Looking for a target band gap among crystals of space group P3m1 that contain arsenic

The question here is which of 13 crystals of space group P3m1 that contain arsenic has a band gap of 1.09 eV, within 0.06 eV. We calculate the band gap for one candidate at a time with PW91 in FLEUR MaX-R8.1. We relaxed the structures with PBEsol first and then ran the calculations on them. For each candidate the mean atomic mass is already available:

```
candidate  mean atomic mass (u)
In3Sb2As                  110.5
Al2GaAs3                   58.1
AlGaSbAs                   73.3
Al2BiAs                    84.5
Ga3As2P                    65.0
Al2InAs3                   65.6
In6SbAs5                   98.8
AlGaAsN                    46.4
Ga2InAs3                   79.8
Al2BAs3                    48.3
In3As2P                    87.5
Al3As2P                    43.6
Al2AsP                     40.0
```

For crystals of space group P3m1 that contain arsenic, earlier results suggest that the mean atomic mass and the band gap tend to move in opposite directions: a higher mean atomic mass mostly means a smaller band gap. That guides which candidate to try.

1. We start with Al2InAs3, which gives 0.82 eV.
2. To bring the value up, we choose a crystal with a lower mean atomic mass, namely Al2GaAs3 (58.1 u). The result is 1.09 eV.

Al2GaAs3 meets the target with 1.09 eV, close enough to 1.09 eV. That took two runs.